The task is to find the pressure at which RuMoN (I-4m2) has a lattice parameter c of 8.14 Å, to within 0.01 Å, using calculations with r2SCAN in the unnamed code. The set of possible settings is fixed: runs can be made at 0, 4, 8 and 12 GPa, but not at any other value.

Our first run is at 0 GPa, and it comes out at 8.21 Å. Since the value is too high and pressure usually shortens the lattice parameters, there is no need to test settings on the other side. The next run, at 8 GPa, produces 8.08 Å. Fitting a straight line through the last two runs, we expect the target at about 4.3 GPa, so the next run is at 4 GPa, the nearest possible setting. It gives 8.14 Å. At 4 GPa the result of 8.14 Å lies within the tolerance, and after three runs the search is complete.